# The mean nearest-neighbour distance of TiB2 (P6/mmm) as a function of pressure

This section follows a search for the pressure at which the mean nearest-neighbour distance of TiB2 (P6/mmm) equals 1.9329 Å within 0.0008 Å, using PBEsol in VASP 6.6.1. Runs exist for 0, 2.5, 5 and 7.5 GPa and for no other settings, so the question has to be answered on this grid.

We start at 0 GPa and obtain 1.9491 Å. Our current result is too high. We know from physics that pressure usually brings the atoms closer together. This points to 5 GPa as the next setting, and the calculation gives 1.9378 Å. A linear estimate based on the last two runs places the target at roughly 7.2 GPa. At 7.5 GPa, the closest setting we can use, the result is 1.9325 Å. This is within the tolerance of the target, so the search ends here.